Which of the crystals that contain manganese has the volume per atom we want?

Here we have 12 crystals that contain manganese, and we look for one with a volume per atom of 14.37 Å³, within 0.20 Å³. The volume per atom is calculated for one candidate at a time with MACE-MPA-0 in MACE 0.3.16.

For every candidate, the mean atomic mass is known in advance:

| candidate | structure | mean atomic mass (u) |
|---|---|---|
| Mn3Au3Sn2 | Amm2 | 124.1 |
| HfTiNb4Mn2P4 | Pm | 69.3 |
| MnW | R-3m | 119.4 |
| VMn2AlO6 | R3 | 28.4 |
| Mn2GeB | Pmn2_1 | 48.3 |
| Mn2FeCo | Pmm2 | 56.2 |
| MnCo2Ni2W5 | P4/mmm | 120.9 |
| Ti2MnCo | P4/mmm | 52.4 |
| Mn3GaCo4 | I4_1/amd | 58.8 |
| MnInCo2 | Heusler | 71.9 |
| MnCoPt6 | R-3m | 160.5 |
| MnAl2Cu | P4/mmm | 43.1 |

For crystals that contain manganese, a higher mean atomic mass mostly goes with a larger volume per atom, as earlier results show. That helps us decide which candidate to try.

1. We begin with Mn3Au3Sn2, and the result is 18.08 Å³.
2. Too high. So we look for a lower mean atomic mass and choose Ti2MnCo, at 52.4 u. Its result is 13.00 Å³.
3. The linear estimate from the last two results is a mean atomic mass of about 71.7 u. Among those left, MnInCo2 is nearest at 71.9 u, and its result is 13.65 Å³.
4. Since the result is too low, the next candidate should have a higher mean atomic mass. We take MnW (119.4 u) and get 14.45 Å³.

This crystal meets the target of 14.37 Å³, so no more candidates need to be checked. In total the search took four runs.